At what strain along [100] under uniaxial stress does the volume per atom of BaCaZrHfO6 (Pm) reach 14.26 Å³, to within 0.01 Å³? We answer this with calculations using r2SCAN in VASP 6.6.1. The set of available settings is limited to 0, +1, +2 and +3 %.

The first calculation is made at 0 % and gives 14.10 Å³. At this stage the value is too low. We know that stretching a crystal usually gives it more volume, so we move to +1 % and obtain 14.18 Å³.

A linear estimate from the last two runs puts the target at about +2.0 %. The nearest setting we can use is +2 %, giving 14.26 Å³. This result is close enough to the target, so no further runs are needed.